## Finding among point defects in crystals that contain iodine a crystal with a given maximum gap near the Fermi level

The target is a maximum gap near the Fermi level of 0.447 eV, within 0.080 eV, and the candidates are 9 point defects in crystals that contain iodine. Calculations with PBE in the unnamed plane-wave code are run for one candidate after another. Earlier calculations provide the change in volume per atom for every candidate, as shown in the following table.

```
candidate    crystal structure                                                             defect  change in volume (%)
BaIF                    P4/nmm                                         Br-doped, cell of 24 atoms                -1.622
MgCdPI                    P3m1  S-doped, −1% biaxial strain in the (0001) plane, cell of 36 atoms                 0.357
AgI                      I-4m2   S-doped, +3% biaxial strain in the (001) plane, cell of 32 atoms                -2.864
TlI                     I4/mmm  Zn-doped, +1% biaxial strain in the (001) plane, cell of 32 atoms                -1.028
AgBiAsI                    R3m                                                              25% S                 0.728
InCuPI              I2_12_12_1                                                           12.5% Zn                 1.145
Cs2SnI6                  Fm-3m                                         Cl-doped, cell of 36 atoms                -0.852
Cs3La3Si2I4                 Cc                                         Ba-doped, cell of 24 atoms                 3.020
Cs2SnI3Br3                Fmm2                                         Te-doped, cell of 36 atoms                 0.444
```

In earlier results for point defects in crystals that contain iodine, the maximum gap near the Fermi level mostly falls as the change in volume per atom rises, so that a larger change in volume per atom goes with a smaller maximum gap near the Fermi level. The candidates are chosen accordingly.

The search begins with InCuPI with 12.5% Zn, which gives 0.271 eV. The last result falls short of the target, so AgBiAsI with 25% S is calculated next, with a smaller change in volume per atom of 0.728 %. It gives 0.415 eV. The search is complete after two runs, because this crystal matches the target within the tolerance.